**Finding the biaxial strain in the (001) plane that gives BaCdSb2 (I4/mmm) a chosen mean nearest-neighbour distance**

For BaCdSb2 (I4/mmm), we search for the biaxial strain in the (001) plane that gives a mean nearest-neighbour distance of 3.114 Å, within 0.003 Å, using PBEsol as implemented in VASP. We compute this quantity only at -4.5, -3, -1.5 and 0 %.

We start at 0 % and obtain 3.138 Å. The value so far is too high. Since stretching a crystal usually moves its atoms apart, the next run uses -1.5 %, which gives 3.114 Å. The result meets the tolerance, and no further runs are needed.